**Screening crystals of space group Cmmm for a target density**

This workflow searches 14 crystals of space group Cmmm for one whose density equals 4.74 g/cm³ to within 0.20 g/cm³, calculating candidates one after another with PBEsol in GPAW. The table below gives the mean atomic mass of each candidate, which is available before the search begins.

| candidate | mean atomic mass (u) |
|---|---|
| LaNbO4 | 49.3 |
| In3Ni2Cu | 87.6 |
| FeSiGe | 52.2 |
| HfSnO4 | 60.2 |
| CoCu3 | 62.4 |
| Cu3Ru | 72.9 |
| SiGe3O8 | 31.2 |
| ScNbO4 | 33.6 |
| NbW3 | 161.1 |
| TiTaGe2 | 93.5 |
| NbWSi4 | 64.8 |
| Nb4CN3 | 53.2 |
| YNbO4 | 41.0 |
| Al7Ru | 36.2 |

The choice is guided by earlier results for crystals of space group Cmmm, where the density is mostly higher when the mean atomic mass is higher.

1. Beginning with YNbO4, the workflow obtains a density of 5.23 g/cm³.
2. Since the result lies above the target, a crystal with a lower mean atomic mass is taken next: ScNbO4, at 33.6 u, which gives 4.77 g/cm³.

This crystal satisfies the target within the tolerance, which ends the search after two runs.